## Share of Ni replaced by Co as a handle on the density of states near the Fermi level of Ni3AuSn4 (P2/m)

The task is to find the share of Ni replaced by Co that brings the density of states near the Fermi level of Ni3AuSn4 (P2/m) to 0.548 states/eV per atom, within 0.010 states/eV per atom, using PBE in VASP 6.6.1. Just so it's clear where the structures come from, they had been relaxed with PBEsol beforehand, not with the method used for these values. Here the choice is fixed in advance: a run is possible at 0, 33.3, 66.7 and 100 % and at no other setting.

The first run, at 0 %, gives 0.473 states/eV per atom.

Look at where we started: an end of the range, and the value was already too low. Only one direction is left, so we go to 66.7 %, which gives 0.547 states/eV per atom.

And that does it. At 66.7 % the value is 0.547 states/eV per atom, close enough to 0.548 states/eV per atom, and it took two runs.